## Finding the biaxial strain in the (010) plane that gives YAl2GaN4 (Cmmm) the wanted band gap

Using mBJ in VASP, I search for the biaxial strain in the (010) plane at which the band gap of YAl2GaN4 (Cmmm) equals 2.67 eV, within 0.02 eV. All structures come from an earlier relaxation with PBE. The settings at which I am able to carry out runs are 0, +1.5, +3 and +4.5 %.

At 0 % the calculation gives 2.81 eV. Since I began at an extreme setting and the value was too high, every remaining candidate lies on one side of it. I therefore move to +3 % and obtain 2.52 eV.

Fitting a straight line through the two latest runs, I estimate +1.4 %. At +1.5 %, the closest setting available, the value is 2.68 eV. This result lies within the tolerance of the target value, so no further run is needed.